The aim is to find the biaxial strain in the (0001) plane at which PdTe2 (CdI2 type) has a c-axis Drude plasma energy of 5.17 eV, within 0.02 eV. Method: PBEsol in the unnamed plane-wave code. The available settings are 0, +1, +2 and +3 %, and no others can be run.

Starting at 0 % gives 5.37 eV. Starting at the extreme setting left a value that is too high. Every remaining setting lies on one side. The next run uses +2 % and gives 5.16 eV. The result lies within the tolerance, so no further run is needed. An interpolation between the runs gives about +1.90 % for exactly 5.17 eV.